The minimum direct gap of SiGeO4 (P6_3mc) is calculated at several values of pressure with PBEsol in Quantum ESPRESSO, until it reaches 5.1 eV to within 0.1 eV. Runs can be carried out at 0, 5, 10 and 20 GPa, and nowhere in between.

Starting at 0 GPa, the result is 4.0 eV. A value below the target from the first run, taken at an end of the range, leaves only one direction open. Next in that direction is 5 GPa, with a result of 4.4 eV. A straight line through the last two runs reaches the target at about 13.7 GPa. The nearest available setting is 10 GPa, which gives 4.7 eV. The last two runs, joined by a straight line, reach the target at approximately 16.7 GPa. The next run is therefore at 20 GPa, which gives 5.1 eV. The result is within the tolerance, and no further runs are needed.